### Biaxial strain in the (001) plane as a control parameter for the volume per atom of AsSI (Pnma)

The aim here is to find the biaxial strain in the (001) plane at which the volume per atom of AsSI (Pnma) equals 26.7 Å³ to within 0.1 Å³. The calculations use r2SCAN+D3(BJ) as implemented in VASP. Calculations are available only at -2, -1, 0, +1 and +2 %.

The initial run is made at 0 % and gives 27.4 Å³. It is known that stretching a crystal usually gives it more volume. Given a result that is too high, the search continued with -1 %, which gave 27.1 Å³. From a linear estimate through the last two points, the target lies at about -2.3 %. The next run therefore uses -2 % and gives 26.7 Å³. This meets the target 26.7 Å³ within the tolerance, and no further run is needed.